The task: among 16 films with (10-10) faces, find one with a surface energy of 1.6 J/m², within 0.1 J/m². Each candidate is calculated in turn with PET-OMat-S in UPET. The mean nearest-neighbour distance of every candidate is known from earlier calculations. Here they are.

```json
[
  {"candidate": "Ni3Mo2P(10-10)", "crystal structure": "P6_3/mmc", "film": "12.2 Å", "mean nearest-neighbour distance (Å)": 2.3978},
  {"candidate": "FeGe(10-10)", "crystal structure": "P6/mmm", "film": "15.6 Å", "mean nearest-neighbour distance (Å)": 2.4456},
  {"candidate": "Pd6Si2Ge(10-10)", "crystal structure": "P-62m", "film": "11.3 Å", "mean nearest-neighbour distance (Å)": 2.4332},
  {"candidate": "PdTe(10-10)", "crystal structure": "NiAs type", "film": "7.2 Å", "mean nearest-neighbour distance (Å)": 2.7439},
  {"candidate": "Al5GaN6(10-10)", "crystal structure": "P31m", "film": "4.7 Å", "mean nearest-neighbour distance (Å)": 1.8380},
  {"candidate": "MgTe(10-10)", "crystal structure": "NiAs type", "film": "14.7 Å", "mean nearest-neighbour distance (Å)": 2.9437},
  {"candidate": "GaSn(10-10)", "crystal structure": "NiAs type", "film": "3.8 Å", "mean nearest-neighbour distance (Å)": 2.8715},
  {"candidate": "Ta5NbN6(10-10)", "crystal structure": "P-62m", "film": "9.0 Å", "mean nearest-neighbour distance (Å)": 2.0455},
  {"candidate": "InP(10-10)", "crystal structure": "wurtzite", "film": "3.6 Å", "mean nearest-neighbour distance (Å)": 2.5224},
  {"candidate": "ZrTaC2(10-10)", "crystal structure": "R-3m", "film": "3.7 Å", "mean nearest-neighbour distance (Å)": 2.1382},
  {"candidate": "Pb3Te2Se(10-10)", "crystal structure": "P-3m1", "film": "11.8 Å", "mean nearest-neighbour distance (Å)": 3.0406},
  {"candidate": "AlCo(10-10)", "crystal structure": "R-3m", "film": "4.6 Å", "mean nearest-neighbour distance (Å)": 2.3644},
  {"candidate": "HgS(10-10)", "crystal structure": "wurtzite", "film": "10.8 Å", "mean nearest-neighbour distance (Å)": 2.5284},
  {"candidate": "KBiS2(10-10)", "crystal structure": "R-3m", "film": "7.2 Å", "mean nearest-neighbour distance (Å)": 2.7065},
  {"candidate": "IrSn(10-10)", "crystal structure": "NiAs type", "film": "6.9 Å", "mean nearest-neighbour distance (Å)": 2.6391},
  {"candidate": "AlIr2Si2(10-10)", "crystal structure": "P-3m1", "film": "10.7 Å", "mean nearest-neighbour distance (Å)": 2.4020}
]
```

A rule from earlier results applies to films with (10-10) faces. Those with a larger mean nearest-neighbour distance mostly have a lower surface energy. So the mean nearest-neighbour distance guides the choice.

1. The first candidate is GaSn(10-10). Its surface energy comes out at 0.5 J/m².
2. Too low. We move to a smaller mean nearest-neighbour distance and pick InP(10-10) (2.5224 Å). The result is 0.4 J/m².
3. For InP(10-10), the value went the wrong way. So mean nearest-neighbour distance alone does not decide the result. We continue. Since the result falls short of the target, we turn to a smaller mean nearest-neighbour distance and take ZrTaC2(10-10), with 2.1382 Å, which gives 2.7 J/m².
4. By a straight line through the last two points, the target needs a mean nearest-neighbour distance near 2.3219 Å. AlCo(10-10) is closest, at 2.3644 Å, and gives 1.6 J/m².

That is close enough to 1.6 J/m². The search ends after four runs.